For W2TeO9 (Cmmm), the question is which pressure brings the minimum direct gap to 2.83 eV, within 0.01 eV. This is answered by calculations with GLLB-SC in GPAW. Prior to these calculations, the structures were relaxed with PBE. Runs are limited to 0, 2.5, 5 and 10 GPa, and no intermediate settings are available.

At 0 GPa, the starting point, the result is 2.80 eV. A value that is too low at the outermost setting leaves only one direction for the search. The next run therefore used 2.5 GPa, and the value obtained was 2.83 eV. This lies within the tolerance, and the search is complete after two runs in total.